At what share of Ti replaced by Mg does the lattice parameter c of TiSi (Pnma) come to 4.947 Å, within 0.002 Å? This is settled by calculations with VASP 6.6.1 using LDA. In practice this question can only be addressed at 0, 6.25, 12.5 and 25 %, since these are the only settings at which runs are possible.

Starting at 12.5 %, one obtains 4.962 Å. Being too high, the value calls for a second run to find the direction, and at 25 % this yields 4.969 Å. The last step went the wrong way, so the next run is made on the other side, at 6.25 %, giving 4.947 Å. The result is therefore close enough to the target, and the search concluded after three runs.